Step by step: setting the band gap of Al2B3PN4 (Cm) with the pressure

Here we search for the pressure that gives Al2B3PN4 (Cm) a band gap of 0.31 eV, to within 0.01 eV. The calculations are done with rev-vdW-DF2, using VASP. The settings available to us are limited to 0, 1.5, 3, 4.5 and 6 GPa, so the search has to stay within these values.

To start, we run the calculation at 6 GPa. It gives 0.16 eV. With 4.5 GPa, the next run gives 0.20 eV. We chose this setting because the first run, made at one end of the range, gave a value that was too low, which leaves only the settings on one side.

A straight line through the last two runs reaches the target at about 0.4 GPa. The nearest setting available is 0 GPa, and it gives 0.36 eV. A linear estimate from the last two runs puts the target at about 1.4 GPa. The nearest setting we can use is 1.5 GPa, which gives 0.31 eV. We have reached 0.31 eV within the tolerance, and the search ends here.